Share of Sb replaced by As needed for a given lattice parameter c in Al5InSb6 (Pm)

At which share of Sb replaced by As does Al5InSb6 (Pm) reach a lattice parameter c of 9.840 Å, within 0.040 Å? Runs with LDA in CP2K answer this. Runs are possible only at 0, 16.7, 66.7, 83.3 and 100 %.

First run at 0 % gives 10.660 Å. Run one sat at the edge of the available settings and came out too high. With one side left to search, 16.7 % is next. Result: 10.521 Å. Straight-line estimate: 99 %. Next run at 100 %, the nearest available, returns 9.864 Å. That meets the target of 9.840 Å within tolerance. Search closed after three runs.